Sought: the strain along [0001] under uniaxial stress at which GaN (wurtzite) has a volume per atom of 11.027 Å³, within 0.010 Å³. Calculated with LDA in SIESTA. Runs are possible only at the following settings: -3, -2, -1 and 0 %.

A first run at 0 % yields 11.199 Å³. The current value is too high. It is known that stretching a crystal usually gives it more volume. The next setting is therefore -1 %, giving 11.132 Å³. A straight line through the last two runs reaches the target at about -2.6 %. The nearest available setting, -3 %, gives 11.005 Å³. Since the target falls between the results at -3 % and -1 %, the next run is at -2 %: 11.067 Å³. No available setting gives 11.027 Å³ within the tolerance. It falls between the results for -3 % and -2 %, and the closer of these is -3 %, with 11.005 Å³. Linear interpolation suggests about -2.6 %.